# How the biaxial strain in the (100) plane sets the volume per atom of H5C4SNO4 (P-1)

We set out to find which biaxial strain in the (100) plane gives H5C4SNO4 (P-1) a volume per atom of 9.820 Å³, within 0.020 Å³, by calculating with PET-MAD-S 1.6+D3(BJ) in UPET. Any answer has to come from a short list, since runs are available at -1, 0, +1 and +2 % and nowhere in between.

We begin at 0 %, which yields 9.912 Å³.

At this point the value is too high. It is well established that stretching a crystal usually gives it more volume, so -1 % is the sensible next step. It gives 9.818 Å³. This falls within the tolerance of the target, and the search ends after two runs.